Below, the strain along [100] under uniaxial stress is varied for Co4SiGe7 (C2) until its volume per atom lies within 0.01 Å³ of 14.48 Å³. The calculations were done in UPET with PET-OMat-S. Results can be looked up for the settings -1.5, -0.75, 0, +0.75 and +1.5 %, but not for any intermediate setting.

The search begins with a run at +0.75 %. The result is 14.43 Å³. We know that stretching a crystal usually gives it more volume. With the value too low, the next run uses +1.5 % and gives 14.48 Å³. The result lies within the tolerance, and no further runs are needed.